In this example we have 13 crystals that contain titanium and want to find one whose bulk modulus is 145.03 GPa, within 7.00 GPa. The bulk modulus is calculated for one candidate at a time, using SevenNet-0+D3(BJ) in SevenNet 0.13.0. The table below lists the volume per atom of all candidates, taken from calculations done earlier.

```
candidate              volume per atom (Å³)
Sc2TiSiO7 (Cm)                       12.347
HfTi2SiO8 (C2/m)                     10.251
HfTiSe4 (P2_1)                       20.992
Lu4Ti3O12 (R-3)                      10.944
Ti5SiN8 (F-43m)                      10.282
TiSiN2O (Cc)                         14.156
KLaTi2O6 (Amm2)                      11.988
ZrTi3S4O4 (Cm)                       18.637
CdTiO3 (R3c)                         11.489
TiO2 (rutile)                        10.505
MgTiO3 (R3c)                         10.290
ZrHf2TiS8 (P2/m)                     20.654
TiNiSn (half-Heusler)                16.878
```

A helpful pattern comes from earlier results for crystals that contain titanium: when the volume per atom is larger, the bulk modulus is mostly lower. We use this to decide where to look. For HfTi2SiO8, the first candidate, the result is 217.03 GPa. Since the result is too high, the next candidate should have a larger volume per atom. TiSiN2O, at 14.156 Å³, gives 86.01 GPa. Estimate by straight line: volume per atom ≈ 12.397 Å³. Next Sc2TiSiO7 (12.347 Å³): 131.19 GPa. A linear estimate from the last two results gives a volume per atom of about 11.793 Å³. The closest remaining candidate is KLaTi2O6, at 11.988 Å³. The result is 147.24 GPa. So this is the crystal we were looking for, with a result close enough to 145.03 GPa. The search took four runs.